# Finding the strain along [1-100] under uniaxial stress that gives Li2ZnCdP2 (R3m) a chosen density

Here the density of Li2ZnCdP2 (R3m) should come out at 4.11 g/cm³, within 0.01 g/cm³. The unknown is the strain along [1-100] under uniaxial stress. We search for it with PET-OMat-S runs in UPET 0.3.1. Only a fixed set of settings is allowed: -4.5, -3, -1.5 and 0 %.

A first calculation at 0 % gives 4.00 g/cm³. The current value is too low. It is known that stretching a crystal usually lowers its density. This points towards −3 %, which gives 4.07 g/cm³. A straight line through the last two runs reaches the target at about −4.7 %. The nearest setting available is −4.5 %. It gives 4.11 g/cm³. The result falls within the tolerance. No further runs are needed.